## Screening of crystals of three elements for band gap

The task is to identify which of 11 crystals of three elements has a band gap of 2.62 eV, within 0.09 eV. The band gap is calculated for one candidate at a time with G0W0@PBE in VASP. Prior to these calculations, all structures were relaxed with r2SCAN+D3(BJ).

Each candidate is listed below together with its known mean atomic mass.

| candidate | structure | mean atomic mass (u) |
|---|---|---|
| BiSeCl | Pnma | 108 |
| SnSeS | P6_3mc | 77 |
| MgSnO3 | P4mm | 38 |
| MgGeO3 | P4mm | 29 |
| ZrPbBr6 | P312 | 97 |
| MgTiSe3 | P4mm | 62 |
| MgZrO3 | P4mm | 33 |
| GeSnS4 | P3m1 | 53 |
| W2Se3S | Pm | 106 |
| ScInTe3 | P3m1 | 109 |
| SiSnS4 | P3m1 | 46 |

Earlier results for crystals of three elements show that those with a higher mean atomic mass mostly have a smaller band gap. This guides the choice of the next candidate. The first candidate is MgZrO3, whose band gap comes out as 3.56 eV. To lower the result, the next crystal has a higher mean atomic mass: MgTiSe3, at 62 u. Its calculation gives 1.85 eV. A straight line through the last two results puts the target at a mean atomic mass of about 49 u. Of the remaining candidates, SiSnS4 comes nearest (46 u), and it gives 1.73 eV. The value for SiSnS4 departs from the target in the direction opposite to that expected. Factors other than the mean atomic mass are therefore involved. The search is continued. With the result too low, a candidate with a lower mean atomic mass is selected, namely MgSnO3 at 38 u. It yields 2.67 eV. The search concludes with MgSnO3, whose value of 2.67 eV is within tolerance of the target of 2.62 eV.